### Finding the biaxial strain in the (001) plane that gives CuBC4N4 (P-43m) a chosen birefringence

The question here is at which biaxial strain in the (001) plane the birefringence of CuBC4N4 (P-43m) reaches 0.018, to within 0.003. We answer it with PBEsol calculations in the unnamed plane-wave code. Only a fixed set of settings is available for the runs, namely -2.4, -1.6, -0.8 and 0 %.

A first run at 0 % returns 0.000.

We started at the edge of the range of settings. That result was too low, which left only the settings on one side as candidates. Of these, -1.6 % came next, with a result of 0.034.

A straight line through the last two runs reaches the target at about -0.85 %. The nearest available setting is -0.8 %, which gives 0.017.

This meets the target within the tolerance, and the search stops here. All together, three runs were made.

For reference, all of these runs are collected in the following table, in the order they were carried out.

```json
[
  {"strain (%)": 0, "birefringence, extraordinary less ordinary index": 0.000},
  {"strain (%)": -1.6, "birefringence, extraordinary less ordinary index": 0.034},
  {"strain (%)": -0.8, "birefringence, extraordinary less ordinary index": 0.017}
]
```